For InN (zinc blende), the thickness of a film with (110) faces is changed until the surface energy is 1.300 J/m², within 0.005 J/m². All runs are done with PET-OMat-S in UPET. Only the values 3.6, 7.1, 10.7 and 14.3 Å can be sampled in the calculations.

The first run, at 10.7 Å, gives 1.311 J/m². The value is too high. With one run, the direction is not yet known. A second run at 3.6 Å gives 1.074 J/m². The runs at 3.6 Å and 10.7 Å lie on either side of the target. The next setting, 7.1 Å, lies between them and gives 1.298 J/m². This is within the tolerance of the target. The search ends here.